Goal: the share of Cl replaced by Br that brings the band gap of ZrCl4 (P2/c) to 3.58 eV, within 0.04 eV. Each run is a calculation with PBE+D3(BJ) in GPAW 26.7.0. For reference, the settings that can be run are 0, 37.5, 62.5, 87.5 and 100 %. Values in between cannot be computed directly.

First run: at 62.5 %, the value is 2.79 eV. That is lower than wanted. A second run at 37.5 %, to find the direction, gives 3.06 eV. The last step went the right way but not far enough, so the next run is at 0 %. It gives 3.57 eV. With this result inside the tolerance, the search is complete after three runs.